**Search over share of N replaced by C for a chosen transverse speed of sound in HfN (rock salt)**

Question: at which share of N replaced by C does the transverse speed of sound of HfN (rock salt) reach 3.380 km/s, within 0.030 km/s? Answered by calculations with PET-MAD-S 1.6 in UPET 0.3.1. Available settings for the runs: 0, 25, 50, 75 and 100 %. No other values can be run.

Starting at 0 %, the result is 3.079 km/s. The starting setting was the end of the available range, and its value was too low. The search can move in one direction only. Next: 25 %, giving 3.389 km/s. The target was 3.380 km/s, and this result is within tolerance. Done. By interpolation between the runs, the exact value 3.380 km/s corresponds to about 24.3 %.